Search among crystals of space group C2 for a target transverse speed of sound

This search looked for a transverse speed of sound of 2.6 km/s, within 0.1 km/s, among 12 crystals of space group C2. The transverse speed of sound was computed candidate by candidate with SevenNet-l3i5 in SevenNet. The mean nearest-neighbour distance of each candidate was known from earlier calculations and is listed below.

| candidate | mean nearest-neighbour distance (Å) |
|---|---|
| Si4Se7S | 2.272 |
| Si4GeSnO12 | 1.657 |
| ScInSi2O7 | 1.728 |
| Cd2Si2Sb3As | 2.561 |
| Sb2AsPO10 | 1.722 |
| HfSi5Ge6 | 2.428 |
| Si5Ge6Sn | 2.440 |
| ScAlSi2O7 | 1.705 |
| AlGa3Ag4Se8 | 2.503 |
| Cs2AlGaS4 | 2.641 |
| ScGaSi2O7 | 1.714 |
| Mg3ZnGe4O12 | 1.821 |

The choice of candidates followed a trend seen in earlier results for crystals of space group C2: where the mean nearest-neighbour distance was larger, the transverse speed of sound was mostly lower.

The first calculation, for ScGaSi2O7, returned 4.2 km/s. Too high. A larger mean nearest-neighbour distance was sought, and Si4Se7S, at 2.272 Å, gave 1.9 km/s. Since the value fell short of the target, Mg3ZnGe4O12 was chosen for its smaller mean nearest-neighbour distance of 1.821 Å. Its result was 3.6 km/s. Across three runs, the closest result was 1.9 km/s, obtained for Si4Se7S. The search rule and these results indicated that the wanted crystal should have a mean nearest-neighbour distance between 1.821 Å and 2.272 Å. None of the untried candidates fell between these values, so the search ended without a match.